# Searching crystals of space group P6_3mc for a target mean nearest-neighbour distance

For 13 crystals of space group P6_3mc, PBE calculations in VASP 6.6.1 determine the mean nearest-neighbour distance one crystal at a time until one matches 1.9405 Å within 0.0300 Å.

We already know the mean atomic mass of every candidate, as the following table shows.

```
candidate  mean atomic mass (u)
MgTlPtSi                  113.0
AgSnN                      80.2
ZnCd2Te3                  112.2
MoSiC2                     37.0
AgPbN                     109.7
La7Pd3                    129.2
Cd3Te2Se                  111.9
Ga2InP3                    57.9
OsBC                       71.0
NbAlWC                     78.9
HgZnTe2                   130.3
AgGeN                      64.8
Ti2MoSiC2                  40.6
```

Earlier results for crystals of space group P6_3mc show that those with a higher mean atomic mass mostly have a larger mean nearest-neighbour distance. This guides the choice among the candidates.

The first candidate is NbAlWC, with a mean nearest-neighbour distance of 2.3070 Å. To bring the value down, the next candidate is Ti2MoSiC2, with a lower mean atomic mass of 40.6 u. It gives 2.2060 Å. That is too high, so the next candidate has a lower mean atomic mass: MoSiC2, at 37.0 u. It gives 1.9368 Å. After three runs, MoSiC2 reaches 1.9368 Å, within the tolerance.